This entry records a search among 10 crystals that contain aluminium for one with a bulk modulus of 63.8 GPa, within 0.4 GPa. Candidates are calculated one after another with GFN1-xTB, using tblite.

The candidates and their volume per atom, taken from earlier calculations, are shown below.

| candidate | structure | volume per atom (Å³) |
|---|---|---|
| Al8GaInP10 | Pm | 22.109 |
| AlGa5As6 | Pm | 23.662 |
| Al6AsP5 | Pmm2 | 21.448 |
| Al7As5P2 | R3m | 21.544 |
| Al2Ga2SbAs3 | Cmm2 | 23.908 |
| Al2Ga4As5P | P3m1 | 22.916 |
| Al2Ga3As3P2 | Cm | 22.605 |
| Al3Ga2InAs5P | Cm | 22.823 |
| GaAlAs2 | Cm | 22.802 |
| AlGaIn6P8 | Pm | 25.234 |

Candidates are picked using a trend seen in earlier results for crystals that contain aluminium, where a larger volume per atom mostly goes with a lower bulk modulus.

The first candidate is GaAlAs2, with a bulk modulus of 61.4 GPa.

This is too low, so a crystal with a smaller volume per atom is tried next: Al8GaInP10, whose volume per atom is 22.109 Å³. It gives 69.6 GPa.

Drawing a straight line through the two latest results gives a volume per atom of about 22.599 Å³. Al2Ga3As3P2, with 22.605 Å³, is the nearest of those remaining and gives 64.0 GPa.

This is the crystal being sought, so the search ends here.